### Finding a match for a given formation energy in crystals that contain titanium

Which of these 9 crystals that contain titanium has a formation energy of -2.54 eV/atom, within 0.09 eV/atom? We calculate the formation energy one candidate at a time, using MACE-MPA-0 in MACE 0.3.16.

Earlier runs already give the mean nearest-neighbour distance for all candidates. See the table.

| candidate | structure | mean nearest-neighbour distance (Å) |
|---|---|---|
| TiNbNi2Si4 | P2/m | 2.4123 |
| LiTi2BiO6 | R3 | 1.9484 |
| La3Ti2AlO9 | P-3m1 | 2.0869 |
| ZrTi2N3 | I4/mmm | 2.0901 |
| Ti2SiGeO8 | C2 | 1.7145 |
| Hf2TiNbSi8 | Pmm2 | 2.5382 |
| Ti7CoCu8 | Pmm2 | 2.5545 |
| TiGeO4 | P2_1/c | 1.9179 |
| SrTiNiAs2 | I-4m2 | 2.6474 |

Earlier results on crystals that contain titanium are used here. In that group, the formation energy is mostly higher where the mean nearest-neighbour distance is larger. The first run is on TiNbNi2Si4. It gives -0.47 eV/atom. The result is above target. We move to a smaller mean nearest-neighbour distance and pick TiGeO4 (1.9179 Å). Result: -2.46 eV/atom. This is the crystal in question, and the search is done.